The task is to find, among 10 crystals that contain sulfur, a crystal with a band gap of 1.683 eV, within 0.080 eV. The band gap is computed for one candidate after another, using PBE+D3(BJ) in CP2K. All crystal structures had been optimized with LDA before the calculations.

We already have the mean atomic mass for each crystal. It is shown in the table.

| candidate | structure | mean atomic mass (u) |
|---|---|---|
| Al4Cd2Se5S3 | Cm | 58.84 |
| Hg3TeS2 | P3m1 | 132.25 |
| Cs2Cd2Sb2SeS5 | Cm | 81.12 |
| Cs2Zn2Sb2SeS5 | Cm | 73.28 |
| Al4Cd2Se3S5 | Cm | 52.14 |
| NaAg2SbS4 | I-42m | 61.09 |
| Al4Cd2Se7S | R3m | 65.54 |
| Cs2Hg2Sb2SeS5 | Cm | 95.82 |
| Al2CdS4 | spinel | 42.09 |
| Na2S | antifluorite | 26.01 |

Earlier results for crystals that contain sulfur show a trend. Those with a higher mean atomic mass mostly have a smaller band gap. We use this to guide the choice.

1. We start with NaAg2SbS4. The calculation gives 0.615 eV.
2. This is too low. So we choose a crystal with a lower mean atomic mass: Na2S, with 26.01 u. It gives 2.730 eV.
3. From the last two points, a straight line predicts a mean atomic mass of roughly 43.38 u. The nearest remaining crystal is Al2CdS4, with 42.09 u. It yields 2.619 eV.
4. We are above the target. We therefore move to a higher mean atomic mass. The candidate Al4Cd2Se5S3 has 58.84 u and gives 1.743 eV.

The value matches the target within the tolerance. This crystal is the one sought, found after four runs.